The density of MgTe (zinc blende) as a function of share of Mg replaced by Hg

The search concerns MgTe (zinc blende) and asks which share of Mg replaced by Hg brings its density to 4.6 g/cm³, within 0.1 g/cm³. The answer is obtained from PET-OMat-S calculations in UPET. Calculations are available only at 0, 25, 50 and 75 %.

A first calculation at 50 % yields 5.6 g/cm³. Since the result exceeds the target and the direction of the dependence is not yet known, a further run follows at 75 %. The result there is 6.5 g/cm³. The last two results, joined by a straight line, point to about 22 %. The nearest available setting is used, at 25 %, and gives 4.6 g/cm³. This is within the tolerance of the target, and the search ends here.